# Adjusting share of Y replaced by Mg to set the entropy at 298 K of YB2 (P6/mmm)

Calculations with PET-OMAD-S in UPET 0.3.1 were used to find the share of Y replaced by Mg that brings the entropy at 298 K of YB2 (P6/mmm) to 12.99 J/(K·mol of atoms) within 0.20 J/(K·mol of atoms). Within this data set, the setting takes the values 0, 33.3, 66.7 and 100 % only.

The search starts at 100 %, with a result of 11.14 J/(K·mol of atoms). An end setting was used first and its value is too low. Only one side is left to search, and 33.3 % comes next, with 14.28 J/(K·mol of atoms). The last two results, connected by a straight line, meet the target at about 61 %. At 66.7 %, the closest available setting, the result is 13.05 J/(K·mol of atoms). This value lies within the tolerance of the target, and the search stops here.